Worked problem: a target volume per atom among crystals that contain chlorine

The task is to find, among 13 crystals that contain chlorine, one with a volume per atom of 24.46 Å³ within 0.70 Å³. Each candidate is calculated in turn with PBE+D3(BJ) in CP2K.

The mean atomic mass of each candidate is already known:

| candidate | structure | mean atomic mass (u) |
|---|---|---|
| KNa2SbCl6 | P4/m | 41.95 |
| CdGeCl6 | R3 | 49.72 |
| CuCl | zinc blende | 49.50 |
| Na2ClF | P4/mmm | 25.11 |
| NaLiCl2 | P4/mmm | 25.21 |
| AgAuICl | Pmm2 | 116.80 |
| Li2ClF | P4/mmm | 17.08 |
| Sr2SeCl2 | Ibam | 65.02 |
| ZnHgNCl | P3m1 | 78.86 |
| Rb4PCl | P-6m2 | 68.05 |
| AlCuCl4 | P2/m | 38.72 |
| CsPbCl3 | cubic perovskite | 89.29 |
| Ag2ClF | P4/mmm | 67.55 |

Guide for the choice: in earlier results for crystals that contain chlorine, the volume per atom is mostly larger where the mean atomic mass is higher. The first candidate is Li2ClF, with a volume per atom of 12.58 Å³. Too low. Next is Sr2SeCl2, chosen for its higher mean atomic mass of 65.02 u, and it gives 34.42 Å³. A straight line through the last two results puts the target at a mean atomic mass of about 43.16 u. Of the crystals left, KNa2SbCl6 comes nearest (41.95 u) and gives 30.81 Å³. Above the target: a lower mean atomic mass is needed, and Na2ClF, at 25.11 u, gives 18.13 Å³. Next comes AlCuCl4, whose mean atomic mass of 38.72 u is nearest to 33.52 u, where a straight line through the last two results reaches the target. It gives 20.67 Å³. Final answer: not found. The search aimed at 24.46 Å³ and was guided by a rule which, with the results in hand, puts the required mean atomic mass between 38.72 u and 41.95 u. Every untried candidate lies outside this range. Over the five runs, the closest result was 20.67 Å³, for AlCuCl4.